The ionisation energy of films with (110) faces and the search for a match

Can one of 11 films with (110) faces reach an ionisation energy of 5.52 eV? A match within 0.20 eV counts. We test candidates one after another with r2SCAN+D3(BJ)-ATM, run in the unnamed plane-wave code.

For each candidate, the band gap comes from earlier calculations. They are listed here.

| candidate | crystal structure | film | band gap (eV) |
|---|---|---|---|
| KF(110) | rock salt | 3.8 Å | 5.6 |
| Cs2PtBr6(110) | Fm-3m | 11.3 Å | 1.5 |
| MoO2(110) | fluorite | 8.7 Å | 0.8 |
| Rb2Se(110) | antifluorite | 11.5 Å | 2.0 |
| HC2N3(110) | Cmc2_1 | 7.7 Å | 3.4 |
| Bi2SeO6(110) | Ccce | 8.0 Å | 3.1 |
| Sr2ZnAsP(110) | Cmc2_1 | 8.2 Å | 1.4 |
| CdGeAs2(110) | I-42d | 4.2 Å | 1.2 |
| BSbO4(110) | I4_1/amd | 6.7 Å | 2.1 |
| AlCuSe2(110) | I-42d | 10.0 Å | 1.5 |
| ThCl4(110) | I4_1/amd | 17.9 Å | 4.1 |

For films with (110) faces, earlier results point one way. When the band gap is larger, the ionisation energy is mostly higher too. That helps decide which candidate to try.

We start with ThCl4(110). The result is 8.53 eV.

To bring the value down, we need a smaller band gap. Cs2PtBr6(110) has 1.5 eV and gives 6.58 eV.

Too high. MoO2(110) has a smaller band gap, namely 0.8 eV, so it comes next. It gives 4.20 eV.

Fitting a straight line to the last two results gives a band gap of about 1.2 eV. So CdGeAs2(110) is next, at 1.2 eV. Its result is 5.55 eV.

The result is within the tolerance of the target value. This crystal is the answer.